### Which of the crystals that contain scandium reaches the wanted mean nearest-neighbour distance

The question here is which of 11 crystals that contain scandium has a mean nearest-neighbour distance of 2.261 Å, within 0.030 Å. The mean nearest-neighbour distance is calculated for one candidate at a time with PET-OMAD-S in UPET.

For all candidates the mean atomic mass is known in advance, as the following table shows.

<table>
<tr><th>candidate</th><th>mean atomic mass (u)</th></tr>
<tr><td>Sc2InN3 (Immm)</td><td>41</td></tr>
<tr><td>ScAgO2 (P6_3/mmc)</td><td>46</td></tr>
<tr><td>Mg2ScCuS4 (Amm2)</td><td>36</td></tr>
<tr><td>ScPb3S4 (Pm-3m)</td><td>99</td></tr>
<tr><td>Sc2Sb2Te5Se (Cm)</td><td>105</td></tr>
<tr><td>YSc2In3N6 (P4mm)</td><td>51</td></tr>
<tr><td>Y3Sc2In3N8 (Cm)</td><td>51</td></tr>
<tr><td>Sc2C (R-3m)</td><td>34</td></tr>
<tr><td>Sc2InN3 (P3m1)</td><td>41</td></tr>
<tr><td>ScAl2InN4 (P2/m)</td><td>34</td></tr>
<tr><td>Sc2Al2Ga2InN7 (Imm2)</td><td>35</td></tr>
</table>

For crystals that contain scandium, a higher mean atomic mass has mostly been found together with a larger mean nearest-neighbour distance in earlier results. The search uses this to decide which candidate to calculate next.

The search starts with Sc2Sb2Te5Se, and the calculation gives 2.843 Å.

Since the result lies above the target, a crystal with a lower mean atomic mass is taken next: YSc2In3N6, at 51 u, which gives 2.263 Å.

This crystal is therefore the one the search was looking for, and the search ends after two runs.